Finding the biaxial strain in the (100) plane that gives Sc3Al2N5 (C2/m) a chosen volume per atom

At what biaxial strain in the (100) plane does the volume per atom of Sc3Al2N5 (C2/m) reach 10.13 Å³, within 0.03 Å³? Calculations with PET-MAD-S 1.6 in UPET answer this. Only -4.5, -3, -1.5 and 0 % are open to calculation.

We start at −4.5 % and get 9.44 Å³. The value so far is too low. Since stretching a crystal usually gives it more volume, the next setting is −3 %. It gives 9.65 Å³.

The linear estimate from the last two runs is about +0.4 %. We take 0 %, the nearest available, and obtain 10.12 Å³. The target is 10.13 Å³, and this result lies within the tolerance. We stop here.